Using vdW-DF-C09 in SIESTA, we search for the thickness of a film with (110) faces that gives CdTe (zinc blende) an electron affinity of 3.80 eV, within a tolerance of 0.03 eV. Only the settings 4.7, 7, 9.3 and 11.7 Å can actually be computed here.

We start at 4.7 Å and get 3.15 eV. We started at the edge of the range and landed too low. From here the search can only go one way, so we try 7 Å. This gives 3.56 eV.

Right direction, too small a step. Going on to 9.3 Å gives 3.71 eV. The direction was right, but we are not there yet. At 11.7 Å, further on, we get 3.81 eV. This lands close enough to 3.80 eV, and we stop.